The question in this section is which of 14 crystals that contain oxygen has a volume per atom of 21.76 Å³, to within 0.40 Å³. The volume per atom was calculated one candidate at a time with SevenNet-l3i5 in SevenNet. For each candidate, the known mean atomic mass is shown in the table below.

| candidate | structure | mean atomic mass (u) |
|---|---|---|
| GeCO4 | P4/nbm | 24.8 |
| ScAlO3 | R32 | 24.0 |
| ZrHfTi2O8 | Pmmm | 41.1 |
| HfSi2SnO8 | P-4 | 40.1 |
| SrCdTeO | Cmcm | 85.9 |
| Ti3CO8 | P3m1 | 23.6 |
| Mg2ZnCdO4 | P4/mmm | 36.3 |
| Ca2LaNbO6 | Fm-3m | 40.8 |
| Ce2SiSnO8 | I-4m2 | 46.3 |
| Na2Sb2S3O3 | R3 | 43.4 |
| Mg2ScPO2 | I4/mmm | 26.1 |
| MgN2O6 | Pa-3 | 16.5 |
| Ba2TaAlO6 | Fm-3m | 57.9 |
| LaLuSO2 | P3m1 | 75.6 |

Previous results indicate that, for crystals that contain oxygen, those with a higher mean atomic mass tend to have a larger volume per atom as well. I used this to select the candidates. The calculation for Ce2SiSnO8, the first candidate, gives 14.30 Å³. The value is below the target, so the next candidate has a higher mean atomic mass. This is SrCdTeO (85.9 u), which gives 24.62 Å³. The last two results give a linear estimate of about 74.9 u for the mean atomic mass. Among those left, LaLuSO2 comes nearest at 75.6 u, and its result is 21.56 Å³. This is close enough to 21.76 Å³ to meet the tolerance, so this crystal is the one that was wanted.